Determination of the biaxial strain in the (001) plane that yields a target in-plane stress in LiAgSe (P4/nmm)

For LiAgSe (P4/nmm), the biaxial strain in the (001) plane is sought that yields an in-plane stress of -1.81 GPa, with a tolerance of 0.20 GPa. Answers are obtained from revTPSS calculations carried out with VASP. In the present work, only the settings -2, -1, +1 and +2 % were accessible to calculation.

The search starts at +2 % and returns 1.54 GPa. The value obtained so far is too high. Since more stretching needs more tensile stress, the next run used -1 %, which gave -0.88 GPa. From a linear estimate through the last two points, the target is expected near -2.2 %. We therefore run at -2 %, the closest available setting, and obtain -1.83 GPa. With this result inside the tolerance, the search is complete after three runs in total.